## On the biaxial strain in the (11-20) plane required for a given density of In2SbP (R3m)

For In2SbP (R3m), the biaxial strain in the (11-20) plane is sought at which the density comes to 5.207 g/cm³, within 0.008 g/cm³. Each run is a calculation with PBEsol in VASP 6.6.1. The set of settings at which calculations were possible is limited to -0.8, 0, +0.8 and +1.6 %.

At 0 %, the initial run yields 5.316 g/cm³.

Given that the present result is too high, and given that stretching a crystal usually lowers its density, the appropriate next setting is +1.6 %. It gives 5.210 g/cm³. The target is thus reached within the tolerance, and the search ends here.